The target is a mean nearest-neighbour distance of 2.239 Å for Na3BS3 (C2/c), with a tolerance of 0.007 Å. We vary the share of S replaced by Se and compute each setting with PBEsol in VASP 6.6.1. We restrict the calculations to the settings 0, 33.3, 66.7, 83.3 and 100 %, since the setup admits no others.

The first run, at 66.7 %, gives 2.308 Å. The result exceeds the target. We test 33.3 % to learn which way the value moves and get 2.271 Å. A straight line through the last two runs reaches the target at about 4 %. The nearest available setting is 0 %, and it gives 2.243 Å. With this result inside the tolerance around the target of 2.239 Å, the search concludes after three runs.